Of 16 crystals of four elements, which reaches a minimum direct gap of 1.040 eV (tolerance 0.100 eV)? Each candidate is calculated in turn with r2SCAN in GPAW. The crystal structures were relaxed beforehand with PBEsol. The mean atomic mass is already known for each candidate:

```
candidate           mean atomic mass (u)
LuYAl2O6 (P-3m1)                   41.38
Cd3PbSeS3 (P3m1)                   89.95
AlGaIn2S6 (P-6m2)                  51.87
Al4GaInN6 (Cm)                     31.38
MgZnSn2O6 (Pm)                     42.31
LiZnPS4 (I-4)                      33.08
HfZn2SnO6 (P2_1/c)                 52.40
YAl2InO6 (P-3m1)                   35.37
CsLu2AsC (P4mm)                   113.96
Cs2GaAgF6 (Fm-3m)                  55.74
LiGaSiO4 (C2/m)                    24.11
KLaZr2O6 (Amm2)                    45.64
Al2GaInN4 (Cm)                     36.82
YGa2InO6 (R3)                      43.92
ZnPbTeSe (P3m1)                   119.79
Al3InAs3N (Cm)                     54.32
```

For crystals of four elements, mean atomic mass and minimum direct gap have mostly moved in opposite directions in earlier results: a higher mean atomic mass, a smaller minimum direct gap. Candidates are picked accordingly. First candidate: LiGaSiO4, with a minimum direct gap of 4.304 eV. Since the value is above the target, Cd3PbSeS3 follows, with its higher mean atomic mass of 89.95 u. It gives 1.500 eV. A higher mean atomic mass should lower the result. Candidate CsLu2AsC (113.96 u) gives 1.072 eV. This crystal is the one sought. Search complete.